The question here is which biaxial strain in the (0001) plane brings the volume per atom of HfVS4 (P-3m1) to 19.3 Å³, within 0.1 Å³. I ran rev-vdW-DF2 in VASP to find it. The available runs cover -3.6, -2.4, -1.2 and 0 % and nothing in between.

I start at -2.4 % and get 18.8 Å³. With the value too low, I used what is known from physics: stretching a crystal usually gives it more volume. That pointed me to -1.2 %, and the run gave 19.2 Å³. This result meets the target within the tolerance, and two runs were enough.